Suppose we want a crystal with a density of 6.83 g/cm³, give or take 0.20 g/cm³, among 11 crystals that contain titanium. We calculate the density of the candidates one by one with PET-OMat-S, using UPET.

To guide the search, we can use the mean atomic mass of each candidate, which is already known and given in the table.

| candidate | structure | mean atomic mass (u) |
|---|---|---|
| LiTiPbH6 | P4_2/mmc | 29.8 |
| TiSiGe | F222 | 49.5 |
| TiPt | Pmma | 121.5 |
| HfTi5O6 | P-6 | 42.8 |
| TiNb | CsCl type | 70.4 |
| TiAlAu | P6_3/mmc | 90.6 |
| ZrTiO4 | P-4m2 | 33.8 |
| Ti2V2SiGe3 | Fmm2 | 55.4 |
| La2TiBiO6 | P4/mmm | 63.1 |
| Ti2NCl | P-6m2 | 36.3 |
| Ti2AlNi2Sb | R3m | 60.3 |

To choose among the candidates, we relied on a trend seen in earlier results for crystals that contain titanium: a higher mean atomic mass mostly goes with a higher density.

The calculation for Ti2NCl, the first candidate, gives 4.77 g/cm³.

Since we are below the target, we look for a higher mean atomic mass. For La2TiBiO6 it is 63.1 u, and the result is 6.91 g/cm³.

This crystal is therefore the one we set out to find, with 6.83 g/cm³ as the target, and no further candidates needed checking.